Exercise: find the biaxial strain in the (001) plane for which the band gap of Zr2HfTiO8 (I-4) equals 3.684 eV to within 0.010 eV. We use r2SCAN, as implemented in VASP. The calculations are limited to the settings 0, +1, +2 and +3 %.

Step 1: run at 0 %. The value is 3.819 eV.

The first setting lies at the end of the range. Its value is too high. So the search continues on the one side that is left, with +1 %. This gives 3.768 eV.

A straight line through the last two runs reaches the target at about +2.6 %. The nearest available setting is +3 %. It gives 3.590 eV.

We draw a straight line through the last two results. It meets the target near +1.9 %. We run at +2 %, the closest setting, and get 3.686 eV.

This is within the tolerance. The search ends here.

The table that follows repeats each run described above. The runs are given in the order in which they were made.

```
strain (%)  band gap (eV)
0                   3.819
1                   3.768
3                   3.590
2                   3.686
```